## Screening crystals that contain nickel for a target longitudinal speed of sound

The goal is a crystal with a longitudinal speed of sound of 6.2 km/s, within 0.1 km/s, from a pool of 11 crystals that contain nickel. Calculations with r2SCAN, run in VASP, check the candidates one by one. The table shows the mean nearest-neighbour distance for every candidate, taken from earlier calculations.

| candidate | structure | mean nearest-neighbour distance (Å) |
|---|---|---|
| YNi2 | cubic Laves | 2.6641 |
| YNi3 | Cu3Au type | 2.7067 |
| NiS | P4_2/mmc | 2.1872 |
| NiF2 | P4_2/mnm | 1.9886 |
| Ni3Au | Cu3Au type | 2.5907 |
| GdNiBi | half-Heusler | 2.8127 |
| YNiBi | half-Heusler | 2.7956 |
| NiF2 | rutile | 1.9886 |
| MgNi2Sn | Heusler | 2.6455 |
| NiPd2Sn | P4/mmm | 2.7667 |
| ScNi3 | Cu3Au type | 2.6013 |

The search is guided by earlier results for crystals that contain nickel, in which a larger mean nearest-neighbour distance usually came with a lower longitudinal speed of sound.

Calculated first, NiPd2Sn yields a longitudinal speed of sound of 5.0 km/s.

The result is too low. Aiming higher, we pick a candidate with a smaller mean nearest-neighbour distance, namely NiS with 2.1872 Å, and obtain 5.6 km/s.

Since the result is too low, the search turns to NiF2 (P4_2/mnm), whose mean nearest-neighbour distance is smaller at 1.9886 Å. Its result is 6.2 km/s.

This is the crystal the search was looking for, found after three runs.